## Matching a wanted refractive index within crystals that contain oxygen

Here the goal is a refractive index of 2.28, to within 0.04, among 8 crystals that contain oxygen. I did the calculations one by one with PBE in Quantum ESPRESSO 7.5. I took the crystal structures from an earlier relaxation with PBEsol and did not relax them again.

I collected the band gap of the candidates from earlier calculations in this table:

| candidate | structure | band gap (eV) |
|---|---|---|
| TiSiO4 | F-43m | 4.145 |
| ZrO2 | I4_1/amd | 3.997 |
| LaAlO3 | I4/mcm | 3.594 |
| TiO2 | rutile | 1.893 |
| KAlMo2O8 | P-3m1 | 3.973 |
| PbTiO3 | P4mm | 1.740 |
| NaLiNb2O6 | R3 | 3.186 |
| PbTiO3 | Amm2 | 1.928 |

Earlier results for crystals that contain oxygen suggest that the refractive index is mostly lower when the band gap is larger. That guided my choice.

The first run, on LaAlO3, gives 2.17. The value is too low, so NaLiNb2O6 is tried next for its smaller band gap of 3.186 eV. It gives 2.30. So this crystal is the answer, after two runs.